Among 12 crystals of four elements, we look for one with a minimum direct gap of 4.2 eV, to within 0.2 eV. Candidates are calculated one after another with HSE06@PBE in GPAW 26.7.0. The structures used here are those relaxed with r2SCAN. The following table lists the mean atomic mass of the candidates, which is known beforehand.

| candidate | structure | mean atomic mass (u) |
|---|---|---|
| LaAl2BiO6 | R32 | 49.78 |
| Al2Ga3InSb6 | Cm | 92.38 |
| Zr2SiGeO8 | I-4 | 34.26 |
| Rb2TaNbO6 | Fm-3m | 54.08 |
| AlInB2N4 | Pm | 27.43 |
| GePbTeS | R3m | 109.87 |
| Cd2PbTe2Se | Cm | 127.70 |
| NaCdBO3 | C2/c | 32.37 |
| BaSrHf2O6 | Imm2 | 67.79 |
| Ca2ZrPbO6 | Fm-3m | 47.46 |
| TaInPb2O6 | I4/m | 80.62 |
| CsKGe2Br6 | Pm | 79.67 |

Earlier results for crystals of four elements show that those with a higher mean atomic mass mostly have a smaller minimum direct gap. This guides the choice of the next candidate.

First candidate: TaInPb2O6, with 3.5 eV.

The last result is too low, so the next candidate has a lower mean atomic mass: BaSrHf2O6, with 67.79 u. It gives 5.7 eV.

A line through the last two points meets the target at a mean atomic mass of about 76.54 u. CsKGe2Br6, with 79.67 u, lies closest and yields 4.0 eV.

The result is within the tolerance, so this is the crystal that was looked for.